### Selection by shear modulus from crystals that contain oxygen

Candidates are taken from 9 crystals that contain oxygen and calculated one by one with VASP at the r2SCAN level, until one has a shear modulus within 2 GPa of 28 GPa. Earlier calculations give the following formation energy for each candidate.

| candidate | formation energy (eV/atom) |
|---|---|
| MgO (wurtzite) | −2.923 |
| GeO2 (P3_121) | −1.746 |
| Nb2GaInO8 (P2) | −2.570 |
| Ca3PbO (Pm-3m) | −1.776 |
| InO (I4/mmm) | −1.569 |
| MgCd3O4 (Pm-3m) | −1.601 |
| SrMgO2 (P4/mmm) | −2.612 |
| Ba2NiWO6 (Fm-3m) | −2.651 |
| HfO2 (rutile) | −3.892 |

In earlier results for crystals that contain oxygen, formation energy and shear modulus mostly move in opposite directions: a higher formation energy means a lower shear modulus. This informs which candidate is tried.

MgCd3O4 is calculated first. Result: 62 GPa. The value is too high. InO, whose formation energy is higher at −1.569 eV/atom, is calculated next and gives 27 GPa. This crystal fits the search, which ends after two runs.